We look for a crystal with a band gap of 2.18 eV within 0.20 eV among 10 crystals of three elements. Each candidate gets its own PBE+D2 calculation in Quantum ESPRESSO. Before these calculations, r2SCAN relaxes the crystal structures.

The mean atomic mass is known beforehand for every candidate, as the table shows.

```
candidate         mean atomic mass (u)
Nb3AsP2 (Cm)                        69
In2BN3 (P6_3mc)                     47
SiSb2O7 (P6_3/m)                    38
SiAs2O7 (P6_3/m)                    29
YAlO3 (R32)                         33
SrRuO3 (Pnma)                       47
AlB3N4 (P6_3mc)                     14
Al2BN3 (P6_3mc)                     18
V2CdO6 (C2/m)                       34
NaSnN (P6_3mc)                      52
```

We let earlier results guide the choice: for crystals of three elements, the band gap is mostly smaller where the mean atomic mass is higher.

A first calculation for In2BN3 yields 0.40 eV.

That is too low, so we take a crystal with a lower mean atomic mass: YAlO3, with 33 u. It gives 4.21 eV.

A linear estimate from the last two results suggests a mean atomic mass of roughly 40 u. The closest remaining candidate is SiSb2O7 (38 u), which yields 2.09 eV.

That matches the target 2.18 eV within the tolerance, and the search stops at this crystal after three runs.